# Tuning the electron affinity of ZnCdSe2 (P3m1) by thickness of a film with (11-20) faces

The aim is to find the thickness of a film with (11-20) faces at which the electron affinity of ZnCdSe2 (P3m1) reaches 4.216 eV, within 0.030 eV. This is determined by a series of PBE calculations in GPAW. Calculations are available only at the following settings: 4.2, 6.3, 8.4 and 10.5 Å.

The first run, at 8.4 Å, gives 4.119 eV. The result lies below the target. To establish which way to proceed, the calculation is repeated at 4.2 Å, with the result 3.627 eV. The direction of the last step was wrong. On the other side, at 10.5 Å, the calculation gives 4.213 eV. This agrees with the target of 4.216 eV within the tolerance, and the search ends after three runs.

For reference, all runs discussed so far are collected below, in chronological order.

<table>
<tr><th>thickness (Å)</th><th>electron affinity (eV)</th></tr>
<tr><td>8.4</td><td>4.119</td></tr>
<tr><td>4.2</td><td>3.627</td></tr>
<tr><td>10.5</td><td>4.213</td></tr>
</table>